We ask at which thickness of a film with (100) faces the mean nearest-neighbour distance of Sc4AlN5 (C2/m) reaches 2.080 Å, within 0.007 Å. We answer this with PBEsol calculations in VASP 6.6.1. Calculations are available only at 4.5, 9, 13.5 and 18 Å.

The initial setting is 9 Å. It yields 2.038 Å.

This value is too low. One run does not show the direction, so we try 13.5 Å. It gives 2.083 Å. This agrees with the target within the tolerance, and the search ends.